Target: a volume per atom of 11.300 Å³ for Co10NiCu (P3m1), within 0.020 Å³. Variable: biaxial strain in the (0001) plane. Method: EAM in LAMMPS. The set of possible settings is fixed. It consists of -1.6, -0.8, 0, +0.8 and +1.6 %.

The first run is at 0 %. It gives 11.169 Å³.

Because stretching a crystal usually gives it more volume and the current value is too low, the next setting to try is +1.6 %. This yields 11.406 Å³.

The last two runs define a straight line. It hits the target near +0.88 %. The run at +0.8 %, the nearest setting, gives 11.289 Å³.

The result is close enough to the target 11.300 Å³. No further run is needed.